# Screening crystals that contain tin for a given band gap

The aim is to find which of 14 crystals that contain tin has a band gap of 6.2 eV, within 0.2 eV. The band gap is calculated with G0W0@LDA in ABINIT 10.8.3, one candidate at a time. All structures had first been relaxed using PBEsol, and these calculations start from the relaxed geometries.

Before the search, the mean atomic mass of all candidates is known. The values are given below.

```
candidate         structure  mean atomic mass (u)
SrSnO3     cubic perovskite                  50.9
TiSnO4                 Cmmm                  38.4
ZrNiSn         half-Heusler                  89.5
CsSnCl3    cubic perovskite                  71.6
SnSiO4                F-43m                  35.1
SnC             zinc blende                  65.4
SnPbO3                 P4mm                  74.8
CaSnO3     cubic perovskite                  41.4
SnNF           half-Heusler                  50.6
HfSnO4                 Cmmm                  60.2
HfNiSn         half-Heusler                 118.6
SnPbO3     cubic perovskite                  74.8
SnSiO4                  I-4                  35.1
SiSn            zinc blende                  73.4
```

In earlier results for crystals that contain tin, those with a higher mean atomic mass mostly had a smaller band gap. The search relies on this trend when choosing candidates.

For the first candidate, SiSn, the calculated band gap is 1.0 eV. The value falls short of the target. The next choice is SnSiO4 (F-43m), which has a lower mean atomic mass of 35.1 u, and the calculation gives 6.2 eV. Since this result is within the tolerance of the target value, the search among the candidates is complete.